Sought: a crystal among 13 films that contain aluminium whose electron affinity is 4.3 eV, within 0.1 eV. The electron affinity is obtained with r2SCAN+rVV10 in VASP 6.6.1, for one candidate at a time. Prior to these calculations, all structures were relaxed with PBEsol. Listed below, for each candidate, is the band gap as obtained in earlier calculations.

```
candidate	crystal structure	film	band gap (eV)
Al3Ga2AsP4(11-20)	R3m	7.8 Å	1.5
Al3In2N5(001)	–	10 Å, In at the surface	0.4
Li2AlGaO4(010)	C2/m	7.1 Å	3.2
Al2CO(11-20)	P-6m2	5.2 Å	2.1
AlIn2Sb2As(11-20)	P3m1	6.6 Å	0.4
Al3InBi3As(010)	Cm	11.1 Å	0.5
GaAlN2(11-20)	R3m	9.4 Å	2.5
ScAlN2(11-20)	P3m1	10.0 Å	2.6
AlSb(110)	zinc blende	4.4 Å	1.6
AlGa4As4P(100)	I-4m2	8.0 Å	1.3
AlGaInP3(010)	Imm2	4.0 Å	2.0
Al2Ge2O7(001)	C2/c	4.6 Å	3.9
AlGaInN3(010)	Cm	14.7 Å	1.6
```

Earlier results for films that contain aluminium show that those with a larger band gap mostly have a smaller electron affinity. This was used to guide the choice of candidates.

The calculation for the first candidate, GaAlN2(11-20), yields 3.5 eV. The last value lies below the target. Moving to a smaller band gap, AlSb(110) (1.6 eV) is calculated, and 3.8 eV is obtained. With the result too low, Al3Ga2AsP4(11-20) is taken next, as its band gap of 1.5 eV is smaller. It gives 4.3 eV. The target 4.3 eV is thereby met, so this crystal was taken as the one looked for.